At which biaxial strain in the (001) plane does CaO (rock salt) reach a volume per atom of 14.353 Å³, within 0.040 Å³? We settle this with PBEsol calculations done in VASP. The available settings are 0, +1.2, +2.4 and +3.6 %, and any answer must come from this list.

The search begins at 0 %, with a result of 13.618 Å³. Our current value was too low. Physics helps here: stretching a crystal usually gives it more volume. That fixes the side of the next setting, +2.4 %, and the run there gave 14.113 Å³. Taking a straight line through the last two runs, we expect the target near +3.6 %. The run at +3.6 %, the nearest setting available, gives 14.369 Å³. The value is within the tolerance, and we stopped the search at this point, after three runs in total.